Searching films that contain indium for a given electron affinity

The question is which of 13 films that contain indium has an electron affinity of 5.0 eV, within 0.1 eV. I calculated the electron affinity one candidate at a time with PBE in CP2K. From earlier calculations I already had the mean nearest-neighbour distance of each candidate:

| candidate | crystal structure | film | mean nearest-neighbour distance (Å) |
|---|---|---|---|
| AlInTeC(11-20) | R3m | 3.6 Å | 2.1936 |
| In3SbAsP(010) | Imm2 | 4.4 Å | 2.6199 |
| InAs(110) | zinc blende | 8.7 Å | 2.6665 |
| ScAlIn2N4(010) | – | 9 Å, Al at the surface | 2.1833 |
| In2Rh4S9(0001) | – | 8 Å, In at the surface | 2.3577 |
| AgInTe2(110) | I-42d | 4.6 Å | 2.7641 |
| InN(10-10) | wurtzite | 12.3 Å | 2.1454 |
| AlIn2N3(110) | – | 11 Å, Al at the surface | 2.0221 |
| In2AsP(110) | – | 8 Å, As at the surface | 2.5657 |
| GaIn2N3(110) | – | 11 Å, Ga at the surface | 2.0590 |
| In2PN(11-20) | P3m1 | 7.8 Å | 2.2429 |
| InSb(110) | zinc blende | 7.0 Å | 2.8799 |
| GaInAsP(11-20) | R3m | 6.2 Å | 2.4735 |

I chose the next candidate using a trend from earlier results: for films that contain indium, a larger mean nearest-neighbour distance mostly means a smaller electron affinity.

For In3SbAsP(010), my first candidate, the electron affinity is 3.8 eV.

That is too low. The next candidate has a smaller mean nearest-neighbour distance. It is AlIn2N3(110), at 2.0221 Å, and it gives 5.0 eV.

So this is the crystal I was looking for.